Calculations at the CHGNet 0.3.0 level in the chgnet package are used here to find at which biaxial strain in the (0001) plane the strain normal to the plane of Ti3NiCu2S8 (R-3m) equals 1.31 %, within 0.20 %. Runs are possible only at the following settings: -1.6, -0.8, +0.8 and +1.6 %.

At -0.8 %, the first result is 0.84 %.

Our value at this stage is too low, and a crystal that is stretched in a plane usually gets thinner across it. The next setting is therefore -1.6 %, with a result of 1.76 %. Neither -1.6 % nor -0.8 % is close enough, although these neighbouring settings give results on either side of 1.31 %. Of the two, -1.6 % is closer, at 1.76 %. A linear estimate between them reaches the target at roughly -1.21 %.